## Finding the strain along [001] under uniaxial stress that gives Th2CeO6 (Immm) the wanted transverse strain

Which strain along [001] under uniaxial stress gives Th2CeO6 (Immm) a transverse strain of -0.492 %, within 0.050 %? Calculations with MACE-MPA-0 in MACE 0.3.16 settle this. We can run the calculations only at -1.6, -0.8, +0.8 and +1.6 %.

At -1.6 %, the first calculation yields 0.543 %. With the value too high, we turn to -0.8 %, because a crystal that is stretched in one direction usually shrinks across it. This run gives 0.268 %. Fitting a straight line to the last two runs puts the target near +1.41 %. We take +1.6 %, the closest setting, which yields -0.520 %. This lies within the tolerance, so the search stops here after three runs.